The question for AlInP2 (P-4m2) is which strain along [001] under uniaxial stress puts its volume per atom at 23.84 Å³, allowing 0.01 Å³ either way. We find out with GFN1-xTB calculations in tblite 0.8.0. Calculations were possible only at 0, +1, +2 and +3 %.

The search begins at 0 %, with a result of 23.75 Å³.

The value so far is too low. Since stretching a crystal usually gives it more volume, the next setting should lie on the side that corrects this, so we try +1 %, which gives 23.82 Å³.

The direction was right, the step too small. At +2 %, further on, the result is 23.88 Å³.

The results for +1 % and +2 %, two neighbouring settings, bracket the target of 23.84 Å³, but each lies outside the tolerance. The nearest is the one for +1 %, which gives 23.82 Å³. A straight line between the two results crosses the target at about +1.3 %.